This search uses GFN1-xTB in tblite 0.8.0 to find the biaxial strain in the (010) plane at which W3MoSe2S6 (Imm2) reaches a volume per atom of 16.95 Å³ within 0.06 Å³. Runs were not possible at arbitrary settings. We could use -2, -1, 0, +1 and +2 % and no others.

Our first calculation is at 0 %. The result is 17.57 Å³.

The result so far is too high. Since stretching a crystal usually gives it more volume, the next setting should lie on the side that corrects this, so we ran −2 %, which gave 16.97 Å³. That is close enough to the target of 16.95 Å³, and no further runs were needed. In total the search took two runs.